**Matching a set electron affinity within single layers**

We look among 11 single layers for one whose electron affinity is 5.57 eV, to within 0.08 eV. Each candidate is calculated separately with HSE06@PBE in GPAW 26.7.0. The crystal structures were relaxed beforehand with PBEsol, a different method from the one used here.

Earlier calculations give the band gap for each candidate, as follows.

```
candidate,band gap (eV)
GeO,3.66
ZnAl2Se4,2.09
HgSbSe3,1.23
Al8Te2Se5S,2.47
HfSn3Se3S5,1.15
NbHgSeS2,2.25
YClO,6.73
MgCdICl3,4.42
BiBr3,3.81
B3P2N,1.52
In3Se2S,2.56
```

For single layers, earlier results point one way: a larger band gap mostly comes with a smaller electron affinity. The choice of candidate follows this. We start with NbHgSeS2, which gives 4.24 eV. Below target. Next is HfSn3Se3S5, with a smaller band gap of 1.15 eV. Result: 5.53 eV. So this is the crystal we were looking for.